Goal: find the pressure at which the lattice parameter c of LaYAl2O6 (I-42m) equals 7.56 Å to within 0.01 Å. Method: PBEsol calculations in GPAW. For this question, the set of allowed settings is fixed: 0, 4, 8, 12 and 16 GPa.

Starting at 8 GPa, the calculation gives 7.48 Å.
At this point the result is too low. It is known that pressure usually shortens the lattice parameters. Applying this, the next setting is 0 GPa, and the run gives 7.56 Å.
This is within the tolerance, so the search ends.